To locate the strain along [11-20] under uniaxial stress that brings the mean nearest-neighbour distance of Si5SnC6 (P3m1) to 1.924 Å (tolerance 0.001 Å), we carried out a series of GFN1-xTB calculations with tblite. Calculations are available only at the following settings: -3, -1.5, 0, +1.5 and +3 %.

The first setting, +3 %, gives a value of 1.938 Å. Because stretching a crystal usually moves its atoms apart, a value that is too high indicates on which side the target lies. The next run was therefore made at +1.5 % and yielded 1.937 Å. The value approached the target but did not reach it. A run further along, at 0 %, gives 1.936 Å. Continuing in the same direction, the calculation at -3 % gives 1.924 Å. With the target of 1.924 Å reproduced within the tolerance, the search is complete.

The calculations described above are listed in the following table in the order in which they were performed.

```
strain (%)  mean nearest-neighbour distance (Å)
3                                         1.938
1.5                                       1.937
0                                         1.936
-3                                        1.924
```